Which of 10 crystals of space group Cm that contain selenium has a density of 6.2 g/cm³, within 0.1 g/cm³? To find out, we calculate the density for one candidate after another with PBE in the unnamed code.

The following table lists the mean atomic mass of all candidates, which is already available.

| candidate | mean atomic mass (u) |
|---|---|
| Zn3Cd4HgSe8 | 92.38 |
| Zn5Se2S3 | 58.10 |
| ZnCd4Hg3Se8 | 109.28 |
| AlGaIn2Se6 | 80.02 |
| Cd6Te3Se2S | 103.94 |
| Zn3CdTe2SeS | 84.35 |
| Zn2Cd3Se2S3 | 72.21 |
| SnPb4Te2Se3 | 143.96 |
| MnHgSe2 | 103.37 |
| ZnBe3Te2SeS | 57.33 |

Among crystals of space group Cm that contain selenium, a higher mean atomic mass has mostly gone together with a higher density in earlier results. We use this to choose the next candidate.

1. A first calculation for Zn3Cd4HgSe8 gives a density of 5.6 g/cm³.
2. Because the result is too low, we choose ZnCd4Hg3Se8 next, whose mean atomic mass of 109.28 u is higher. Its value is 6.2 g/cm³.

This crystal meets the tolerance, and the search closes after two runs.